The task is to find, among 13 crystals of three elements, a crystal with a band gap of 5.379 eV, to within 0.300 eV. Each candidate is calculated separately with GLLB-SC in GPAW. Structure relaxation was done separately, with PBEsol, before these runs. Each candidate's mean atomic mass is already available. The table lists it.

| candidate | mean atomic mass (u) |
|---|---|
| CsCaH3 (cubic perovskite) | 35.2 |
| ZrSi4C5 (I-4) | 26.4 |
| Hf2SN2 (P-3m1) | 83.4 |
| HfTiO4 (Cmmm) | 48.4 |
| Be4Te3Se (P-43m) | 62.2 |
| AlBAs2 (P3m1) | 46.9 |
| NaAsF6 (R-3) | 26.5 |
| ZnCdSe2 (P-4m2) | 83.9 |
| AlGa2As3 (I-4m2) | 65.2 |
| Mg3CdO4 (Pm-3m) | 31.2 |
| Ca2ZnF6 (Immm) | 28.8 |
| YAl7N8 (Cmmm) | 24.4 |
| ZrGeO4 (C2/m) | 38.0 |

For crystals of three elements, earlier results link a higher mean atomic mass to a smaller band gap in most cases. The choice of candidates follows this rule.

The search begins with Hf2SN2, which gives 2.034 eV.

Since the value is below the target, the next choice is Be4Te3Se, whose mean atomic mass is lower at 62.2 u. The result is 3.066 eV.

This is too low, so the next candidate has a lower mean atomic mass: AlBAs2, with 46.9 u. It gives 0.613 eV.

AlBAs2 does not follow the rule of thumb: its result lies further from the target. Other factors besides the mean atomic mass matter, so we continue. Since the value is below the target, the next choice is YAl7N8, whose mean atomic mass is lower at 24.4 u. The result is 5.583 eV.

The search ends with this crystal, which meets the target after four runs.